This search looks among 10 crystals of space group P-4m2 for a net spin moment per atom of 1.6 μB within 0.1 μB. Candidates are taken one by one, and each is calculated with PBE in FLEUR.

The table below gives the density of states near the Fermi level for each candidate, taken from earlier calculations.

```
candidate    DOS within 0.2 eV of the Fermi level (states/eV per atom)
Mn2Co3Pd3                                                          1.1
Li2VTe2                                                            0.5
Hf2CoPt3Si4                                                        0.5
Fe3Co3Pt2                                                          1.0
Mn2Co3Ni3                                                          1.4
ScTaFe3Pt3                                                         0.6
Co4Ni3Mo                                                           1.1
Co4Ni3Cu                                                           1.1
Cr2HF                                                              1.1
MnCoNi3Pd3                                                         1.1
```

We can use a trend from earlier results for crystals of space group P-4m2: those with a higher density of states near the Fermi level mostly show a larger net spin moment per atom.

Starting with Li2VTe2, we obtain 0.6 μB. Since the result is below the target, the next candidate should have a higher density of states near the Fermi level. We choose Mn2Co3Pd3 (1.1 states/eV per atom), which gives 1.6 μB. This matches the target of 1.6 μB within the tolerance, so this crystal is the one we were looking for, found after two runs.